For NiPdGe2 (Pmc2_1), the question was which biaxial strain in the (001) plane would bring the volume per atom to 14.299 Å³, within 0.020 Å³. Runs with PBEsol in GPAW were made to settle it. Only -4.5, -3, -1.5 and 0 % were open to calculation, so the answer had to be chosen from among these values.

Starting at 0 %, we found 14.474 Å³.

Given a value that was too high, and given that stretching a crystal usually gives it more volume, the search moved to −3 %. The calculation returned 14.176 Å³.

A straight line through the last two runs reached the target at about −1.8 %. The nearest available setting was −1.5 %, which gave 14.311 Å³.

With the result inside the tolerance around the target of 14.299 Å³, the search finished after three runs.

The table below lists every run described above, in the order in which it was carried out.

```
strain (%),volume per atom (Å³)
0,14.474
-3,14.176
-1.5,14.311
```